The aim was to find, among 11 crystals that contain germanium, a crystal with a volume per atom of 11.560 Å³ within 0.800 Å³. Calculations used PBEsol in SIESTA, one candidate after another.

The table lists the mean atomic mass of each candidate, which was already known.

| candidate | structure | mean atomic mass (u) |
|---|---|---|
| Si7GeC6 | Cm | 24.38 |
| Ag2GeS3 | Cmc2_1 | 64.09 |
| ZnNi2Ge | Heusler | 63.85 |
| NaLaAl2Ge2 | Pmm2 | 60.19 |
| GeSn | zinc blende | 95.67 |
| Pt4Si3Ge3 | P-6m2 | 108.25 |
| MgGeSb2 | Pna2_1 | 85.11 |
| LiLaZn4Ge4 | P4mm | 69.79 |
| VGe2B | P3m1 | 51.75 |
| Mg3Si2GeSb6 | P31m | 77.69 |
| Ge3Sn | P-3m1 | 84.15 |

Earlier results for crystals that contain germanium show that those with a higher mean atomic mass mostly have a larger volume per atom. We used this to guide the choice. For Pt4Si3Ge3, the first candidate, the volume per atom is 16.913 Å³. The value is too high. The next candidate, GeSn, has a lower mean atomic mass of 95.67 u and gives 29.096 Å³. The result for GeSn runs against the expected trend. So the mean atomic mass does not fully determine the outcome. To lower the result, we chose VGe2B, whose mean atomic mass is lower (51.75 u). This gives 14.953 Å³. To lower the result, we chose Si7GeC6, whose mean atomic mass is lower (24.38 u). This gives 11.981 Å³. This crystal meets the target of 11.560 Å³, and the search ends.